The task is to find, among 12 crystals of three elements, a crystal with a band gap of 2.521 eV. The tolerance is 0.200 eV. The calculations use PBE+D3 in CP2K, one candidate at a time. The following table gives one known value per candidate, the mean atomic mass.

```
candidate          mean atomic mass (u)
RbNa3F4 (Pm-3m)                   28.80
Li2AgBr3 (C2/m)                   60.24
HgCdTe2 (P3m1)                   142.05
Sr2In2O5 (Ima2)                   53.88
In2SeS (R3m)                      85.17
GaInO2 (R3m)                      54.14
Ga6AsP5 (P3m1)                    54.01
Ag2IBr (Imma)                    105.64
CdPbS2 (R-3m)                     95.93
Mg2CdP2 (P-4m2)                   44.59
La2Si3O9 (P6_3/m)                 36.15
AlAgTe2 (Amm2)                    97.51
```

Earlier results for crystals of three elements show a pattern. Those with a higher mean atomic mass mostly have a smaller band gap. This guides our choice among them.

First, CdPbS2 is calculated. Its band gap is 0.846 eV. The result is too low. The search moves to a lower mean atomic mass. The next candidate is Li2AgBr3, at 60.24 u. It yields 2.428 eV. The result lies within the tolerance. So this is the crystal sought.